**Adjusting pressure to reach a chosen density in Ni3PdGe4 (Pm)**

I wanted to find the pressure at which the density of Ni3PdGe4 (Pm) reaches 9.22 g/cm³, within 0.04 g/cm³, using PBEsol calculations in Quantum ESPRESSO. In this setup, runs are possible only at 0, 5, 10 and 15 GPa.

At 0 GPa, the first result was 8.62 g/cm³.

The last value was too low. Because pressure raises the density, I chose 10 GPa for the next run, and it gave 9.13 g/cm³.

The last step went the right way but not far enough, so I ran 15 GPa next. It gave 9.34 g/cm³.

I found no setting that gives 9.22 g/cm³ within the tolerance. The settings 10 GPa and 15 GPa are adjacent, and their results lie on either side of the target without reaching it. Of the two, 10 GPa comes closest with 9.13 g/cm³. Interpolating linearly, the target would be reached at about 12.1 GPa.